Search over strain along [100] under uniaxial stress for a target minimum optical phonon frequency in WMo2Si6 (C222)

This search looks for the strain along [100] under uniaxial stress at which WMo2Si6 (C222) has a minimum optical phonon frequency of 162.7 cm⁻¹, within 0.9 cm⁻¹. Each run uses PET-MAD-S 1.6 in UPET 0.3.1. Runs are available only at -2, -1, 0, +1 and +2 %.

The search starts at -1 %. The result is 172.4 cm⁻¹. This lies above the target. A single run cannot show the trend, so the next run is at 0 %. The result is 167.6 cm⁻¹. From a straight line through the last two runs, the target lies at about +1.0 %. At +1 %, the nearest setting, the result is 162.9 cm⁻¹. This value lies close enough to the target of 162.7 cm⁻¹. The search is complete.